Using r2SCAN in VASP 6.6.1, I look for the biaxial strain in the (001) plane at which AlGaSbAs (Pmm2) reaches a phonon-limited electron mobility at 300 K normal to the strained plane of 2512 cm²/(V s), within 10 cm²/(V s). The mobility also draws on other calculations: HSE06 bands from VASP, and GGA electron–phonon couplings from Quantum ESPRESSO. The settings I can compute are limited to -2.4, -1.6, -0.8 and 0 %.

Starting at 0 %, I get 2435 cm²/(V s). My first run used the setting at one end of the range, and its result came out too low. That leaves only settings on one side, so I ran −1.6 % next, which gives 2599 cm²/(V s).

A linear estimate from the two latest runs gives about −0.75 %. The closest setting I can use is −0.8 %. It gives 2510 cm²/(V s). The value is close enough to 2512 cm²/(V s), so I end the search after three runs.